# Finding the right ionisation energy among films that contain cadmium

Our candidates are 9 films that contain cadmium. The goal is an ionisation energy of 4.8 eV, within 0.1 eV. Each calculation uses PBE in GPAW 26.7.0 and covers one crystal.

Earlier calculations give the mean nearest-neighbour distance of each candidate. Here they are.

| candidate | crystal structure | film | mean nearest-neighbour distance (Å) |
|---|---|---|---|
| ZnCdSe2(11-20) | R3m | 8.4 Å | 2.4891 |
| CdPbTe2(11-20) | R-3m | 9.0 Å | 2.8747 |
| ZnCdO2(11-20) | R3m | 6.9 Å | 1.9794 |
| CdZnS2(11-20) | R3m | 6.0 Å | 2.3540 |
| ZnCd2Se3(100) | I-4m2 | 4.3 Å | 2.5052 |
| Cd2SnF6(100) | I4/mmm | 5.9 Å | 2.3207 |
| ZnCd4Te5(100) | Imm2 | 4.6 Å | 2.7086 |
| BaCd2TeC(11-20) | P3m1 | 8.8 Å | 2.4438 |
| HgCdSe2(11-20) | – | 9 Å, Se at the surface | 2.6323 |

Earlier results for films that contain cadmium show that those with a larger mean nearest-neighbour distance mostly have a lower ionisation energy. We use this to guide the choice.

Our first calculation is for ZnCd2Se3(100). It gives 5.7 eV. We are above the target. So we look for a larger mean nearest-neighbour distance. CdPbTe2(11-20), at 2.8747 Å, gives 4.8 eV. That is close enough to 4.8 eV. This crystal is the one we wanted.